For In2Si2O7 (C2/m), the strain along [001] under uniaxial stress that brings the volume per atom to 12.526 Å³ within 0.006 Å³ was sought through calculations with MACE-MPA-0 in MACE. Only the values -1, 0, +1 and +2 % can be sampled in the calculations.

A first run was made at 0 % and gave 12.439 Å³.
The result up to this point was too low. This, together with the fact that stretching a crystal usually gives it more volume, led to +2 % being calculated next, and 12.523 Å³ was obtained.
The target of 12.526 Å³ was thus met within the tolerance, and no further runs were made.